### Crystals that contain zirconium: picking a crystal with the desired Debye temperature

There are 14 crystals that contain zirconium to choose from, and the goal is a Debye temperature of 296.9 K within 20.0 K. Candidates are calculated in turn with SevenNet-0 in SevenNet. The mean nearest-neighbour distance of each candidate is already known from earlier calculations:

| candidate | structure | mean nearest-neighbour distance (Å) |
|---|---|---|
| ZrHf2SnO8 | Pmmm | 2.0944 |
| Zr2SiSnO8 | I-4m2 | 1.8598 |
| ZrN | rock salt | 2.3079 |
| ZrTiMn2O6 | R3 | 2.0318 |
| ZrHfTiN3 | P3m1 | 2.2137 |
| ZrSn3TeS7 | R3m | 2.6148 |
| Zr2CN | P4/mmm | 2.3337 |
| Zr2AlC | P6_3/mmc | 2.4948 |
| Ba4Zr2Hf2S11O | I4/mmm | 2.5858 |
| Sr2ZrPbO6 | C2/m | 2.2045 |
| ZrSi2GeO8 | C2/m | 1.8355 |
| ZrHfW3Mo | R3m | 2.8503 |
| Zr4HfP3C2 | R-3m | 2.4723 |
| ZrNb3N4 | P-6m2 | 2.2307 |

Earlier results for crystals that contain zirconium show that those with a larger mean nearest-neighbour distance mostly have a lower Debye temperature. That guides the choice of the next candidate.

1. The first candidate is Zr2SiSnO8, with a Debye temperature of 496.9 K.
2. Too high. The next candidate is ZrNb3N4, whose mean nearest-neighbour distance is larger at 2.2307 Å, and it gives 523.2 K.
3. This run on ZrNb3N4 did not follow the expected trend, so the mean nearest-neighbour distance is not the only thing that counts. The search continues. To bring the value down, the next candidate has a larger mean nearest-neighbour distance: ZrSn3TeS7 (2.6148 Å). The result is 200.8 K.
4. The straight line through the two most recent results crosses the target at a mean nearest-neighbour distance of about 2.5003 Å. Zr2AlC, at 2.4948 Å, is the closest candidate left and gives 378.7 K.
5. Linearly, the last two results point to a mean nearest-neighbour distance near 2.5500 Å. The next candidate is Ba4Zr2Hf2S11O, whose mean nearest-neighbour distance of 2.5858 Å is nearest, and it gives 290.0 K.

After five runs, the target is met by Ba4Zr2Hf2S11O with 290.0 K.